For GaAlAs2 (C222), the biaxial strain in the (010) plane is sought at which the density equals 4.377 g/cm³ to within 0.010 g/cm³. The runs are done with PBE in GPAW. The available settings are limited to -1.5, 0, +1.5 and +3 %.

A first calculation at 0 % yields 4.303 g/cm³. It is known that stretching a crystal usually lowers its density. The value so far being too low, -1.5 % was chosen next and gave 4.376 g/cm³. The value is close enough to the target, so no further run is needed. The search took two runs.